Which share of N replaced by P gives NaNO2 (Imm2) a refractive index of 1.54? We accept results within 0.01. The calculations use VASP with PBEsol. The available settings are 0, 33.3, 66.7 and 100 %. Runs at any other setting are not possible.

We start at 66.7 %. The result is 1.69. Too high. With only one point, the direction is unclear. A run at 33.3 % gives 1.58.

We moved the right way but not far enough. At 0 % we get 1.51. The search ends without a match. The settings 0 % and 33.3 % are next to each other, and 1.54 lies between their results. Both miss the tolerance. 0 % comes closest, at 1.51. Linear interpolation between the two gives about 14 %.